We determine the biaxial strain in its plane at which the minimum optical phonon frequency of RhO2 (single layer) reaches 475.5 cm⁻¹ to within 2.0 cm⁻¹, using PET-OMat-S calculations in UPET 0.3.1. No settings other than -2, -1, 0, +1 and +2 % were included in the calculations.

An initial run at +1 % yields 450.4 cm⁻¹. With the result too low and only one point available, the trend cannot be inferred, so we also calculate at 0 %, obtaining 458.1 cm⁻¹. A linear estimate from the two latest runs gives approximately -2.3 %. Running at the nearest available setting, -2 %, yields 476.3 cm⁻¹. The result agrees with 475.5 cm⁻¹ to within the tolerance, so the search ends here, after three runs in total.